Tuning the density of K5AgS3 (P-62m) by biaxial strain in the (0001) plane

Target: density of 2.25 g/cm³ for K5AgS3 (P-62m), within 0.01 g/cm³. Setting to vary: biaxial strain in the (0001) plane. Calculations with PBEsol in Quantum ESPRESSO. Settings are limited to -3, -1.5, 0, +1.5 and +3 %. Other values cannot be run.

First run at 0 %: 2.31 g/cm³.

Value too high at this point. Stretching a crystal usually lowers its density, so we try +1.5 % next. The run gives 2.24 g/cm³.

This meets the target of 2.25 g/cm³. Done after two runs.